### Searching crystals of space group P3m1 that contain sulfur for a target band gap

The target is a band gap of 2.50 eV, with a tolerance of 0.06 eV, among 11 crystals of space group P3m1 that contain sulfur. Each candidate is calculated in turn with HSE06@PBE in GPAW. All structures were first relaxed with r2SCAN, and these relaxed structures were used here. Known values of mean atomic mass for all candidates are listed here.

```json
[
  {"candidate": "Be3Cd3SeS5", "mean atomic mass (u)": 50.3},
  {"candidate": "Zn4CdS5", "mean atomic mass (u)": 53.4},
  {"candidate": "MgHg2S3", "mean atomic mass (u)": 86.9},
  {"candidate": "CdPbSeS", "mean atomic mass (u)": 107.7},
  {"candidate": "Mg2Zn2SeS3", "mean atomic mass (u)": 44.3},
  {"candidate": "Mg3HgSe2S2", "mean atomic mass (u)": 61.9},
  {"candidate": "Zn6TeSe3S2", "mean atomic mass (u)": 68.4},
  {"candidate": "ZnPb3Se2S2", "mean atomic mass (u)": 113.6},
  {"candidate": "Cd3SeS2", "mean atomic mass (u)": 80.1},
  {"candidate": "ZnCd2HgS4", "mean atomic mass (u)": 77.4},
  {"candidate": "Zn4TeSeS2", "mean atomic mass (u)": 66.5}
]
```

Among crystals of space group P3m1 that contain sulfur, a higher mean atomic mass has mostly gone with a smaller band gap in earlier results, and the search uses this as a guide. The first candidate is MgHg2S3, and its band gap comes out as 1.15 eV. That is too low, so a crystal with a lower mean atomic mass comes next: Mg2Zn2SeS3, with 44.3 u. It gives 2.90 eV. By a linear estimate from the last two results, the target corresponds to a mean atomic mass of about 54.0 u. Among those left, Zn4CdS5 is nearest with 53.4 u. It gives 2.48 eV. Here the search is complete. This is the crystal that matches 2.50 eV.